For SiO2 (I-42d), the question was at which biaxial strain in the (100) plane its minimum direct gap would equal 5.711 eV, within 0.020 eV. It was answered with PBEsol calculations run in GPAW. Only -2.4, -1.2, 0, +1.2 and +2.4 % were available as settings for the runs.

A first run was made at 0 %, giving 5.799 eV.

Since the result was too high and a single run did not show the direction, −2.4 % was tried next. The value there was 5.957 eV.

From the last two runs, a linear estimate placed the target near +1.3 %. The closest setting that could be used was +1.2 %, where the value was 5.704 eV.

This met the target within the tolerance. In all, three runs were made.